We looked for the biaxial strain in the (0001) plane that brings the minimum optical phonon frequency of MgZnO2 (R-3m) to 162 cm⁻¹ (tolerance 1 cm⁻¹), calculating with PBE in VASP 6.6.1. The settings open to us are limited to -2.4, -1.6, -0.8 and 0 %.

At 0 % the result is 151 cm⁻¹.

Starting from an extreme setting gave a value below the target. That leaves only the settings on one side, and -0.8 % comes next, at 155 cm⁻¹.

Linearly, the target should lie near -2.20 %. The closest setting available is -2.4 %, and it gives 162 cm⁻¹.

That meets the tolerance, and the search finishes after three runs.